At which thickness of a film with (110) faces does the ionisation energy of ZnBeTe2 (I-42d) reach 5.442 eV, within 0.020 eV? Calculations with WC in GPAW should answer this. All structures had been relaxed with HSE06 before these calculations. The choice is limited to 4.1, 6.2, 8.3 and 10.3 Å. Settings in between can't be run.

A first run at 4.1 Å comes out at 5.618 eV. Too high on the first run, at the edge of the range. Only one direction is left to search. With 8.3 Å, the result is 5.335 eV. The target is crossed somewhere between 4.1 Å and 8.3 Å, so we try 6.2 Å. The result is 5.439 eV. Close enough to the target of 5.442 eV. The search ends after three runs.